### Finding the thickness of a hydrogen-capped film with (11-20) faces that gives SiC (wurtzite) the wanted electron affinity

We look for the thickness of a hydrogen-capped film with (11-20) faces at which SiC (wurtzite) has an electron affinity of 1.841 eV, within 0.020 eV, and run HSE06@PBE calculations in GPAW to find it. We take the structures from an earlier relaxation with r2SCAN. Only 4.6, 6.2, 7.7 and 9.2 Å are available as settings for the runs.

Starting at 7.7 Å, we obtain 1.701 eV. Since the value is too low and one point gives no direction, we add a run at 4.6 Å, which yields 1.409 eV. Since that step goes the wrong way, we try 9.2 Å, on the other side, which gives 1.840 eV. The result falls within the tolerance, and we stop after three runs.

The table gives the full list of runs in the order in which they were made.

| thickness (Å) | electron affinity (eV) |
|---|---|
| 7.7 | 1.701 |
| 4.6 | 1.409 |
| 9.2 | 1.840 |